This section searches for the pressure at which LaNi2Sn2 (I4/mmm) has a lattice parameter a of 4.3748 Å, within 0.0050 Å. The runs use PBEsol in Quantum ESPRESSO. Results are available for 0, 2, 4 and 8 GPa, and nowhere in between.

The search opens with a run at 0 GPa, which gives 4.4301 Å.

The value so far is too high. Since pressure usually shortens the lattice parameters, the next run uses 4 GPa, which gives 4.3774 Å. Since this lies within the tolerance of the target, no further runs are needed.